The search covers 9 crystals that contain vanadium, with a Fermi velocity of 2.55 ×10⁵ m/s, within 0.09 ×10⁵ m/s, as the aim. One candidate at a time is calculated with LDA in ABINIT. Before these calculations, the structures were relaxed with PBEsol. Already known for each candidate is the mean atomic mass, listed as follows.

```
candidate,mean atomic mass (u)
VN (WC type),32.47
VMoN2 (P-3m1),43.73
VNi2 (Immm),56.11
ZrVN2 (P4/mmm),42.55
NbVN2 (P-3m1),42.97
TaVRuW (F-43m),129.20
TaVN2 (P-3m1),64.98
TiVN2 (P-3m1),31.71
VWN2 (P-3m1),65.70
```

Since earlier results for crystals that contain vanadium mostly pair a higher mean atomic mass with a higher Fermi velocity, the search is steered accordingly.

1. The calculation for NbVN2, taken first, yields 2.80 ×10⁵ m/s.
2. Since the result is too high, VN is taken next, with its lower mean atomic mass of 32.47 u. It gives 2.49 ×10⁵ m/s.

With this value inside the tolerance, the search is complete after two runs.